Searching crystals of space group Imm2 for a target mean nearest-neighbour distance

The search covers 14 crystals of space group Imm2, looking for a mean nearest-neighbour distance of 2.44 Å with a tolerance of 0.03 Å. Each candidate is calculated separately with PET-OMat-S in UPET. Each candidate comes with a known mean atomic mass, listed here.

```
candidate   mean atomic mass (u)
Si3Ge2Sn                      58
Sc3AlN4                       27
ZrHfTi3N5                     48
ZnCd2Hg2S5                    85
SnPb2SeS2                    113
Hf3TiN4                       80
Si7GeSn2                      51
AlGa2Sb3                      89
HfNbMoN3                      68
Si2PbC3                       50
MgZn2Se3                      65
YZr2Al3Ni3                    59
Sc2Al2InN5                    33
Mg3TeSeS                      52
```

Earlier results for crystals of space group Imm2 show that those with a higher mean atomic mass mostly have a larger mean nearest-neighbour distance, and this guides the choice of candidates.

1. The search opens with Mg3TeSeS, at 2.59 Å.
2. Since the result exceeds the target, the next choice is Sc2Al2InN5, whose mean atomic mass of 33 u is lower. It yields 2.13 Å.
3. Following a straight line through the two latest results, the target lies at a mean atomic mass near 46 u, so ZrHfTi3N5 (48 u), the nearest remaining candidate, is tried and gives 2.16 Å.
4. This is too low, so a crystal with a higher mean atomic mass is next: Si7GeSn2, with 51 u. It gives 2.44 Å.

With this result the crystal sought is found, and no further candidates are examined.